This search sought the strain along the line at right angles to a shortest lattice vector under uniaxial stress giving W2TeSe3 (single layer) a band gap of 1.29 eV, within 0.01 eV. All runs used WC with FLEUR. The crystal structures had been relaxed with PBE before these calculations. Runs were possible only at 0, +0.75, +1.5 and +2.25 %.

A first calculation at 0 % returned 1.40 eV. The search opened at an extreme setting. The value there exceeded the target, so the next run moved inward to +1.5 %, which yielded 1.33 eV.

The last two results, joined by a straight line, pointed to about +2.36 %. The nearest setting was +2.25 %, which gave 1.29 eV. The tolerance was met at this point, and the search for 1.29 eV was complete.